To find a crystal among 14 crystals that contain zirconium with a band gap of 4.05 eV, within 0.20 eV, the candidates were calculated one by one with PBEsol, using SIESTA. Prior to these calculations, LDA had been used to relax the crystal structures.

The search made use of the mean atomic mass, known for every candidate, as listed in the following table.

| candidate | structure | mean atomic mass (u) |
|---|---|---|
| Zr3SiO8 | Pmm2 | 35.81 |
| ZrTiSi4 | Pmmn | 41.91 |
| ZrSiO4 | I4_1/amd | 30.55 |
| ZrTiO4 | Pc | 33.85 |
| ZrNbSiGe | Pmm2 | 71.21 |
| Zr3GeO8 | Pmm2 | 39.52 |
| ZrTaN2 | P-6m2 | 75.05 |
| ZrHf3O8 | Pmm2 | 62.89 |
| SrZrTiPbO6 | I-4 | 52.99 |
| Zr3NbO8 | Pmm2 | 41.21 |
| ZrSnS4 | Imma | 56.36 |
| ZrHf2CN2 | Imm2 | 81.37 |
| SrCaZrTiO6 | I-4 | 36.28 |
| ZrHf2NbO8 | Pmm2 | 55.76 |

For crystals that contain zirconium, a higher mean atomic mass had mostly coincided with a smaller band gap in earlier results, so candidates were selected with this in mind.

The first candidate was SrCaZrTiO6, whose band gap came out as 2.92 eV.

To bring the value up, the search moved to a lower mean atomic mass: ZrSiO4, with 30.55 u, gave 4.70 eV.

The last two results, joined by a straight line, pointed to a mean atomic mass of about 32.64 u. The nearest remaining candidate, ZrTiO4 with 33.85 u, gave 2.94 eV.

The closest value obtained was 4.70 eV, for ZrSiO4. The results up to that point, read together with the rule used to choose candidates, indicated that the wanted crystal would have a mean atomic mass between 30.55 u and 33.85 u. Because no remaining candidate had a mean atomic mass within that range, the search was concluded after three runs without a match.